At which biaxial strain in the (010) plane does the density of Li2AlGaO4 (C2/m) reach 4.11 g/cm³, to within 0.02 g/cm³? We answer this with PBEsol calculations in VASP. Keep in mind that runs can be done only at -3, -1.5, 0, +1.5 and +3 %.

We start at −1.5 % and obtain 4.39 g/cm³. The current result is too high. We know that stretching a crystal usually lowers its density, so we move to +1.5 %, and the value there is 4.18 g/cm³. From the last two runs, a linear estimate places the target at about +2.5 %. At +3 %, the nearest available setting, we obtain 4.07 g/cm³. Between +1.5 % and +3 % the result crosses the target of 4.11 g/cm³, yet neither setting is close enough. The best we can offer is +3 %, which gives 4.07 g/cm³. Interpolating linearly between the two gives an estimate of about +2.5 %.

The runs described above are listed here in the sequence in which they were done.

| strain (%) | density (g/cm³) |
|---|---|
| −1.5 | 4.39 |
| 1.5 | 4.18 |
| 3 | 4.07 |